**Which share of Se replaced by S gives CdSe (zinc blende) the wanted longitudinal speed of sound**

Finding the share of Se replaced by S at which the longitudinal speed of sound of CdSe (zinc blende) is 3.723 km/s, within 0.030 km/s, took several PBEsol calculations in GPAW, which I describe below. I should add that I can only run the calculations at 0, 25, 50, 75 and 100 % and at nothing in between.

To begin with I tried 0 %, which gave 3.583 km/s.

Since the starting run sat at the extreme end of the range and its result was already too low, the search could only move the other way. I tried 25 % next and got 3.705 km/s. Since this lies within the tolerance, the search was complete after two runs.